The question is at which strain along [100] under uniaxial stress the volume per atom of Si5GeSb8 (Pm) reaches 31.660 Å³, within 0.020 Å³. Calculations with PBEsol in the unnamed code answer it. No settings other than 0, +1, +2 and +3 % were accessible to the calculations.

A first calculation at 0 % gives 31.523 Å³. It is known that stretching a crystal usually gives it more volume. As the current value is too low, the next run uses +1 % and gives 31.665 Å³. This falls within the tolerance, which concludes the search. By interpolation between the runs, the setting for exactly 31.660 Å³ is about +0.96 %.